We look for the biaxial strain in the (001) plane that brings the strain normal to the plane of ZrNbMo2N4 (P2/m) to −0.44 %, with a tolerance of 0.09 %. The calculations use PET-OMat-S as implemented in UPET 0.3.1. Runs can be carried out at -1.5, -0.75, +0.75 and +1.5 % but not in between or beyond these settings.

The first run, at −0.75 %, gives 0.43 %. It is well established that a crystal that is stretched in a plane usually gets thinner across it. With the current value too high, the sensible next choice is +0.75 %, and it yields −0.47 %. The result falls within the tolerance, which completes the search in two runs.